Search over thickness of a film with (100) faces for a chosen density of states near the Fermi level of VWN2 (Imm2)

The aim was to find the thickness of a film with (100) faces at which the density of states near the Fermi level of VWN2 (Imm2) reached 0.548 states/eV per atom, within 0.020 states/eV per atom. Calculations with PBE in Quantum ESPRESSO 7.5 were used. Runs were possible only at 4.2, 5.7, 7.1 and 8.5 Å.

The first run, at 4.2 Å, gave 0.921 states/eV per atom. Since the opening run sat at the edge of the available settings and came out too high, only one direction was left to search. 5.7 Å followed and returned 0.706 states/eV per atom. Since the last step had not gone far enough, the search continued to 8.5 Å, which gave 0.443 states/eV per atom. With the target between the values at 5.7 Å and 8.5 Å, the next setting was 7.1 Å. It returned 0.550 states/eV per atom. As this lay within the tolerance, the search stopped here, having used four runs.